This memo describes a search among 11 crystals that contain oxygen for one with a band gap of 1.038 eV, within 0.100 eV. Candidates are calculated one by one with r2SCAN+D3(BJ) in VASP. Structural relaxation was carried out in advance with PBE+D3(BJ), not with the method used for the values reported here. For all candidates, the mean atomic mass is available in advance, as given in the following table.

| candidate | mean atomic mass (u) |
|---|---|
| AlAgSeO (Pmm2) | 57 |
| PbO (Pmn2_1) | 112 |
| ZnSn3O4 (P4mm) | 61 |
| RbBH8O7 (P-1) | 13 |
| Bi2S2O (P4/nmm) | 100 |
| MgZnH4O4 (C2/m) | 16 |
| ZnSnO2 (P4/nmm) | 54 |
| AlGaO3 (R3m) | 29 |
| Li2Ag4O3 (P-3m1) | 55 |
| MgSnO2 (Cm) | 44 |
| LaBiS2O (P4/nmm) | 86 |

Within crystals that contain oxygen, earlier results show a smaller band gap for most of those with a higher mean atomic mass. This serves as a guide in choosing among the candidates.

The search begins with ZnSn3O4. Its band gap is calculated as 1.160 eV. The result lies above the target, so LaBiS2O is taken next because of its higher mean atomic mass of 86 u. It gives 1.104 eV. This crystal matches the target of 1.038 eV within the tolerance. The search ends after two runs.